**Screening sheets that contain iodine for a target energy above the bulk**

The question is which of 11 sheets that contain iodine reaches an energy above the bulk of 0.193 J/m² within 0.020 J/m². Calculations with PBE+D3(BJ) in GPAW 26.7.0 address one candidate at a time. Mean nearest-neighbour distance from earlier calculations, by candidate:

```
candidate,form,mean nearest-neighbour distance (Å)
AgI,3 layers,2.90
BiIO,single layer,2.69
MgIBr,2 layers,2.77
TaMoAs2I2,single layer,2.64
IrAsI,2 layers,2.56
AlCuAsI,4 layers,2.50
GaCuI4,single layer,2.81
YSbI6,2 layers,3.02
Bi2I3Br3,single layer,2.96
Y2C2IBr,2 layers,2.21
CrI2,single layer,2.74
```

The choice relies on earlier results for sheets that contain iodine: where the mean nearest-neighbour distance is larger, the energy above the bulk is mostly lower.

1. Starting with GaCuI4, the calculation gives 0.266 J/m².
2. Too high. Next is AgI, with the larger mean nearest-neighbour distance of 2.90 Å, giving 0.330 J/m².
3. Against the rule of thumb, AgI lies further from the target. So mean nearest-neighbour distance does not decide alone. The search goes on. A candidate with a larger mean nearest-neighbour distance should bring the value down. The next one is YSbI6, whose mean nearest-neighbour distance is 3.02 Å, and it gives 0.212 J/m².

This crystal matches the target of 0.193 J/m². The search ends after three runs.